At which biaxial strain in the (001) plane does the volume per atom of Si2GeSn (P-4m2) come to 24.848 Å³, within 0.020 Å³? We answered this with GFN1-xTB calculations in tblite. Only -1.5, -1, -0.5 and 0 % are available as settings for the runs.

A first calculation at 0 % yields 24.946 Å³. The current result is too high. Because stretching a crystal usually gives it more volume, the search moved to -1 %, which gave 24.740 Å³.

The linear estimate is -0.48 %. The nearest setting we can use is -0.5 %. It gives 24.846 Å³. The result is close enough to 24.848 Å³, so no further runs were needed.

All runs described above are collected in the following table, in order.

```
strain (%)  volume per atom (Å³)
0                         24.946
-1                        24.740
-0.5                      24.846
```